Calculations with PET-OMat-S in UPET 0.3.1 were run one candidate at a time to find which of 14 films that contain yttrium gives a surface energy of 0.92 J/m² within 0.04 J/m². From earlier calculations, the mean nearest-neighbour distance was available for every candidate:

| candidate | crystal structure | film | mean nearest-neighbour distance (Å) |
|---|---|---|---|
| Y2Ni2BiSb(11-20) | R3m | 4.5 Å | 2.567 |
| YScAlN3(100) | C2/m | 14.4 Å | 2.061 |
| YIr2Si2(100) | I4/mmm | 10.0 Å | 2.517 |
| Y2ScAlO6(11-20) | P-6m2 | 7.0 Å | 1.978 |
| YB2(11-20) | P6/mmm | 6.5 Å | 1.940 |
| YNiSi3(100) | Cmmm | 3.9 Å | 2.405 |
| YB6(111) | Pm-3m | 11.8 Å | 1.802 |
| YTaBe2Si2(11-20) | P-3m1 | 5.6 Å | 2.396 |
| NaY2ScS4(010) | C2/m | 7.7 Å | 2.637 |
| KYS2(11-20) | R-3m | 10.1 Å | 2.795 |
| Y2ScInN4(110) | P4mm | 4.7 Å | 2.233 |
| YCd2(11-20) | P6/mmm | 9.9 Å | 3.024 |
| Y4TaN5(110) | I4 | 5.3 Å | 2.177 |
| LiYAlSi2(100) | Imm2 | 6.0 Å | 2.606 |

The candidates were ordered using a trend found in earlier results for films that contain yttrium: those with a larger mean nearest-neighbour distance mostly had a lower surface energy.

A first calculation for YB2(11-20) returned 1.79 J/m². To bring the value down, a larger mean nearest-neighbour distance was needed. NaY2ScS4(010), at 2.637 Å, was calculated and returned 0.90 J/m². This crystal satisfied the criterion, and the search was closed.